Selecting by band gap among crystals that contain chlorine

My question here is which of 13 crystals that contain chlorine reaches a band gap of 3.5 eV, with a tolerance of 0.2 eV. I answered it by calculating candidates one after another with PBE0@PBE in GPAW 26.7.0. Before these calculations, I relaxed the structures with a different method, r2SCAN. To guide the search, I use the mean atomic mass, which is known for all candidates and given below.

| candidate | mean atomic mass (u) |
|---|---|
| Rb2YAgCl6 (Fm-3m) | 58.04 |
| PbCl2 (Pnma) | 92.70 |
| Cs2Sn2IBr4Cl (P4/mmm) | 98.52 |
| Cs2SnI4BrCl (I4mm) | 111.94 |
| NaLi3Cl4 (Pm-3m) | 23.20 |
| CsNaCl2 (Cmcm) | 56.70 |
| AgCl (rock salt) | 71.66 |
| Ca6Bi3Br2Cl (P31m) | 88.56 |
| K2SnCl6 (Fm-3m) | 45.51 |
| PbHCl (P4/nmm) | 81.22 |
| Ca6P3Br2Cl (P31m) | 44.05 |
| SnPbBiSbCl2O4 (Amm2) | 79.15 |
| Cs2SnCl6 (Fm-3m) | 66.36 |

To choose among the candidates, I rely on a trend seen in earlier results for crystals that contain chlorine: where the mean atomic mass is higher, the band gap is mostly smaller. A first calculation, for Cs2SnCl6, gives 4.8 eV. This is too high, so I turned to a crystal with a higher mean atomic mass: PbHCl, whose mean atomic mass is 81.22 u. It gives 3.0 eV. On a linear estimate, the target corresponds to a mean atomic mass of about 77.09 u. Among the candidates not yet tried, SnPbBiSbCl2O4 is closest with 79.15 u. Its result is 3.6 eV. This is the crystal I was looking for, so the search ends here, after three runs.